The Debye temperature of crystals of three elements and a search for a set value

There are 10 crystals of three elements to choose from. We want one with a Debye temperature of 601.60 K, give or take 20.00 K. We calculate one candidate at a time with PET-MAD-S 1.6 in UPET 0.3.1. The table below lists the volume per atom of each candidate. These values come from earlier calculations.

\begin{tabular}{lrr}
\hline
candidate & structure & volume per atom (Å³) \\
\hline
Ag2SnBi & P-6m2 & 23.58 \\
Al6Sb5As & Cm & 28.36 \\
Hf3Nb5C8 & Amm2 & 11.62 \\
In7AsP6 & Cm & 26.08 \\
Mo2Si3C5 & Imm2 & 11.34 \\
Hf2TiC3 & P-3m1 & 11.75 \\
Zn3Te2Se & I-4m2 & 26.53 \\
Al5GaP6 & P31m & 20.54 \\
Ge2PbS3 & P-3m1 & 22.22 \\
InAuPd2 & P-3m1 & 17.26 \\
\hline
\end{tabular}

Among crystals of three elements, a larger volume per atom mostly goes with a lower Debye temperature. This is known from earlier results. It guided my choice. Our first candidate is Hf3Nb5C8, with a calculated Debye temperature of 627.15 K. Since the result is too high, we look for a larger volume per atom. Hf2TiC3 has 11.75 Å³. Its result is 596.51 K. This result is within the tolerance, so the search is over. This is the crystal we wanted.